Which of 11 crystals of space group Cm has a transverse speed of sound of 2.58 km/s, to within 0.06 km/s? To answer this, the transverse speed of sound is calculated candidate by candidate with PET-MAD-S 1.6, using UPET.

For each candidate, the mean nearest-neighbour distance is already known from previous calculations, as the table shows.

| candidate | mean nearest-neighbour distance (Å) |
|---|---|
| ScHfVW2Mo | 2.798 |
| Mg4TeS3 | 2.496 |
| Al5Sb2As2P | 2.479 |
| MgCd5TeSe5 | 2.644 |
| TaNb2W3C5 | 2.166 |
| GaSi11 | 2.469 |
| Al3Ga2InPN5 | 1.968 |
| AlGa4P4N | 2.190 |
| Zn6Cd2SeS7 | 2.367 |
| MoAsP | 2.476 |
| In5As2P3 | 2.573 |

For crystals of space group Cm, earlier results indicate that a larger mean nearest-neighbour distance mostly comes with a lower transverse speed of sound, so the next candidate is picked accordingly.

For ScHfVW2Mo, with which the search opens, the result is 2.49 km/s.

This is too low, so the next candidate should have a smaller mean nearest-neighbour distance. We choose In5As2P3, whose mean nearest-neighbour distance is 2.573 Å, and obtain 2.33 km/s.

The result for In5As2P3 moved away from the target, contrary to the rule of thumb, so the mean nearest-neighbour distance is evidently not the only factor. The search continues nonetheless. Since the result lies below the target, we turn to a crystal with a smaller mean nearest-neighbour distance, namely Mg4TeS3 at 2.496 Å. It gives 2.61 km/s.

Since the value falls inside the tolerance, the search ends here with this crystal as the one sought.